## Searching crystals that contain cadmium for a chosen bulk modulus

Among 15 crystals that contain cadmium, we look for one with a bulk modulus of 52.25 GPa, within 1.00 GPa. We calculate candidates one by one with Stillinger-Weber in LAMMPS 22 Jul 2025. The table lists the mean nearest-neighbour distance of every candidate, taken from earlier calculations.

| candidate | mean nearest-neighbour distance (Å) |
|---|---|
| Cd3Se2S (I-4m2) | 2.58 |
| Cd6Te3Se2S (Pm) | 2.64 |
| Cd5Te4Se (Imm2) | 2.73 |
| Zn4CdS5 (R3m) | 2.35 |
| Zn3Cd2HgSe6 (P3m1) | 2.51 |
| Cd6SeS5 (P3m1) | 2.53 |
| Zn3Cd3Te4SeS (P1) | 2.57 |
| Cd2Hg5Se7 (R3m) | 2.63 |
| Zn7CdTeSe3S4 (Pm) | 2.42 |
| Zn5CdSe2S4 (Cm) | 2.39 |
| Cd4HgTe3Se2 (R3m) | 2.69 |
| Zn3CdTe2SeS (Pmm2) | 2.50 |
| Zn2Cd4Te3Se3 (Cm) | 2.58 |
| ZnCd6Hg3Te8Se2 (C2) | 2.72 |
| Zn6CdTe5Se2 (R3m) | 2.57 |

Among crystals that contain cadmium, a larger mean nearest-neighbour distance mostly goes with a lower bulk modulus, according to earlier results. This guides our next pick.

We start with Cd6SeS5, whose bulk modulus comes out at 59.74 GPa. The value is too high. Next comes Cd3Se2S, whose mean nearest-neighbour distance of 2.58 Å is larger, and it gives 55.94 GPa. Linear estimate: a mean nearest-neighbour distance of about 2.63 Å. Among the remaining crystals, Cd2Hg5Se7 (2.63 Å) comes nearest, and its result is 52.17 GPa. With this crystal the search is complete after three runs, since it is the one we are looking for.